## Choosing the share of Ba replaced by Pb for a desired lattice parameter a in BaSe (rock salt)

This section determines the share of Ba replaced by Pb for which BaSe (rock salt) attains a lattice parameter a of 6.44 Å, to within 0.02 Å, using PBEsol calculations in VASP 6.6.1. For this question, the available settings are 0, 25, 50, 75 and 100 %. Runs at any setting in between cannot be made.

The first calculation, at 50 %, gives 6.34 Å. This falls short of the target. To learn which way the setting has to go, a second run is made at 75 %, giving 6.23 Å. A straight line through the last two results reaches the target at about 27 %. The nearest available setting is 25 %, which gives 6.45 Å. With this result the target of 6.44 Å is met within the tolerance, and the search ends.